Using VASP 6.6.1 with PBEsol, I searched for the biaxial strain in its plane at which the mean nearest-neighbour distance of W3MoSe8 (single layer) comes to 2.5412 Å, within 0.0010 Å. Calculations were possible at 0, +1, +2 and +3 %, and at no other settings.

Starting point 0 %, result 2.5224 Å. The value so far is too low. Since stretching a crystal usually moves its atoms apart, the next run goes to +2 %, which gives 2.5350 Å. The last two runs, joined by a straight line, hit the target at roughly +3.0 %. +3 % is the nearest setting I can use, and it gives 2.5416 Å. That meets the target of 2.5412 Å within the tolerance. The search is finished.